Problem: find the pressure at which the mean nearest-neighbour distance of GaP (R-3m) reaches 2.2424 Å within 0.0040 Å. The mean nearest-neighbour distance is calculated with LDA in Quantum ESPRESSO 7.5. Only the settings 0, 4, 8 and 12 GPa can be computed.

The first run, at 0 GPa, gives 2.2701 Å.
The current result is too high, and pressure usually brings the atoms closer together. The search therefore moves to 8 GPa. Result: 2.2172 Å.
The linear estimate based on the last two runs is 4.2 GPa. At 4 GPa, the nearest setting available, the result is 2.2414 Å.
The deviation from 2.2424 Å is within the tolerance. The search is complete after three runs.